Matching a desired maximum zone-centre phonon frequency without LO shift within a set of crystals that contain gallium

The task is to find, among 11 crystals that contain gallium, a crystal whose maximum zone-centre phonon frequency without LO shift is 205.00 cm⁻¹, allowing a deviation of 20.00 cm⁻¹. We calculate the candidates one after another with MACE-MPA-0 in MACE. To guide the search we use the mean atomic mass, which is known for each candidate and shown in the following table.

| candidate | mean atomic mass (u) |
|---|---|
| AlGa4BN6 (Cm) | 33 |
| LiGa2Pt (Heusler) | 85 |
| LiGaPtCl6 (P-31c) | 54 |
| YSc4GaN6 (P4mm) | 35 |
| AlGa2Sb2As (Imm2) | 81 |
| Al6GaP7 (R3m) | 32 |
| NaGdGa6 (P4/mmm) | 75 |
| Mn2AlGaSn2 (P4mm) | 74 |
| Al2Ga3SbP4 (R3m) | 51 |
| AlGa5Sb3N3 (Pm) | 65 |
| GaCo (CsCl type) | 64 |

To choose among the candidates, we can draw on earlier results for crystals that contain gallium. In these, crystals with a higher mean atomic mass mostly have a lower maximum zone-centre phonon frequency without LO shift.

1. To begin with, we calculate LiGaPtCl6 and find a maximum zone-centre phonon frequency without LO shift of 260.22 cm⁻¹.
2. This is too high, so we next choose a crystal with a higher mean atomic mass: GaCo, whose mean atomic mass is 64 u. It gives 207.80 cm⁻¹.

This crystal therefore meets the target of 205.00 cm⁻¹, and the search is complete. It took two runs.